The aim is the strain along [111] under uniaxial stress giving BeSe (zinc blende) a maximum zone-centre phonon frequency without LO shift of 530.8 cm⁻¹, within 2.0 cm⁻¹, found by PBE+D3(BJ) calculations in VASP. The runs are restricted to -3.6, -2.4, -1.2 and 0 %.

At -3.6 % the result is 551.9 cm⁻¹. A value above the target at the outermost setting leaves settings on one side only. The next, -2.4 %, yields 541.8 cm⁻¹.

A linear estimate places the target at about -1.1 %. The run at the nearest setting, -1.2 %, yields 531.0 cm⁻¹. The target of 530.8 cm⁻¹ is thus met within the tolerance.